This section follows a search for the pressure at which the lattice parameter a of Hf2Ge (I4/mcm) equals 6.433 Å within 0.006 Å, using PBEsol in Quantum ESPRESSO 7.5. We cannot choose the setting freely, because runs are possible only at 0, 3, 6 and 9 GPa.

The search begins at 0 GPa, where the value is 6.552 Å. As pressure usually shortens the lattice parameters, and the present value is too high, the search moves towards 3 GPa. With this setting we obtain 6.508 Å. A linear estimate based on the last two runs places the target at roughly 8.1 GPa. At 9 GPa, the closest setting we can use, the result is 6.429 Å. With this value inside the tolerance, the search is complete after three runs.